Biaxial strain in the (001) plane needed for a given strain normal to the plane in TiTa5C6 (C2/m)

This entry records a search for the biaxial strain in the (001) plane at which TiTa5C6 (C2/m) attains a strain normal to the plane of -1.416 % to within 0.200 %, using PBEsol in VASP. For this question the available runs cover -2.4, -1.2, +1.2 and +2.4 % only.

The opening run is made at -1.2 % and comes out at 0.803 %. So far the result is too high. It is known that a crystal that is stretched in a plane usually gets thinner across it, so +1.2 % is the natural next step, and it gives -0.779 %. A straight line through the last two runs reaches the target at about +2.2 %. The nearest available setting is +2.4 %, which gives -1.524 %. This meets the target of -1.416 % within the tolerance, and the search is complete.

For reference, every run mentioned so far appears below, in the sequence in which it was performed.

```
strain (%),normal strain (%)
-1.2,0.803
1.2,-0.779
2.4,-1.524
```